Target maximum zone-centre phonon frequency without LO shift in crystals of space group Fm-3m

Which of 9 crystals of space group Fm-3m has a maximum zone-centre phonon frequency without LO shift of 889.69 cm⁻¹, within 30.00 cm⁻¹? The maximum zone-centre phonon frequency without LO shift is calculated with PBEsol in VASP, one candidate at a time.

The table lists the volume per atom of each candidate from earlier calculations.

```
candidate,volume per atom (Å³)
Cs2YInBr6,39.910
Sr6ZrO8,17.138
Ta3Nb,17.627
PbAsO3,12.373
Rb2InAgF6,17.619
CaSiF6,15.262
Sr2TaGaO6,12.267
Cs2AgSbBr6,34.000
CaTi2GeO6,11.344
```

Earlier results for crystals of space group Fm-3m show that a larger volume per atom mostly goes with a lower maximum zone-centre phonon frequency without LO shift. This guides the choice among these candidates. The first candidate is PbAsO3. Its maximum zone-centre phonon frequency without LO shift comes out at 599.70 cm⁻¹. Below target. We move to a smaller volume per atom and calculate CaTi2GeO6, at 11.344 Å³. This gives 883.97 cm⁻¹. This crystal is the one we were looking for. The search ends after two runs.